For W3Si4Ge2 (Fmm2), the biaxial strain in the (010) plane is sought at which the volume per atom comes to 14.092 Å³, with a tolerance of 0.040 Å³. The runs are PET-MAD-S 1.6 calculations performed in UPET. Calculations can be carried out only at -1.6, -0.8, 0, +0.8 and +1.6 %.

The first run, at 0 %, gives 13.906 Å³. The current value is too low. It is known that stretching a crystal usually gives it more volume. The search therefore moves to +1.6 %, which yields 14.284 Å³. A straight line through the last two runs reaches the target at about +0.79 %. The nearest available setting, +0.8 %, gives 14.092 Å³. Since this is within the tolerance, the search terminates here, having required three runs.